## The lattice parameter a of Zn3SeS2 (P3m1) as a function of pressure: locating the target

This part of the work searches over pressure for Zn3SeS2 (P3m1) until its lattice parameter a matches 3.768 Å to within 0.004 Å, using PBEsol calculations in VASP. The available settings are 0, 1.5, 3 and 6 GPa, and nothing in between can be run.

The first run, at 0 GPa, gives 3.854 Å. Our current value is too high, and pressure usually shortens the lattice parameters. That tells us which side to search, so the next setting was 1.5 GPa, giving 3.829 Å. A straight line through the last two runs reaches the target at about 5.2 GPa. The nearest setting we can use is 6 GPa, which gives 3.766 Å. We are now within the tolerance of the target, so no further runs are needed. In total the search took three runs.